Which of 10 crystals of space group R3m has an elastic constant C11 of 224.6 GPa, within 6.0 GPa? We calculate the elastic constant C11 candidate by candidate with PET-OMat-S in UPET. For each candidate, the volume per atom is known from earlier calculations. The table lists these values.

```
candidate    volume per atom (Å³)
Ga3In2As4P                  25.55
LiFe3Co3Si4                 11.56
Ga6InSb4As3                 28.25
Al4As2PN                    19.35
Ga4InBi5                    35.15
Au3Pd3Sn2                   18.06
Fe2CoPd                     12.66
Al2BiP                      26.60
MgGeN2                      12.32
Zn5Te4Se                    28.36
```

Among crystals of space group R3m, a larger volume per atom has mostly gone together with a lower elastic constant C11 in earlier results, and the search makes use of this. The first candidate is Zn5Te4Se, and its elastic constant C11 comes out as 78.3 GPa. Too low. Next comes Fe2CoPd, with a smaller volume per atom of 12.66 Å³. We obtain 221.9 GPa. That is within the tolerance, so the search has found its crystal.